For Mn3CuN (Pm-3m), at which share of N replaced by C does the density come to 7.08 g/cm³ within 0.02 g/cm³? This is settled by PET-OMat-S calculations in UPET. For reference, the available settings are 0, 33.3, 66.7 and 100 %, and no others.

At 0 % the calculation returns 7.39 g/cm³. As the opening run used the end-most setting and the result was too high, the search can only go one way from here. 33.3 % gave 7.19 g/cm³. On a straight line through the last two results, the target would lie at about 52 %. The nearest setting to hand is 66.7 %. It gives 7.08 g/cm³. Inside the tolerance, so no further runs are needed. Three runs in all.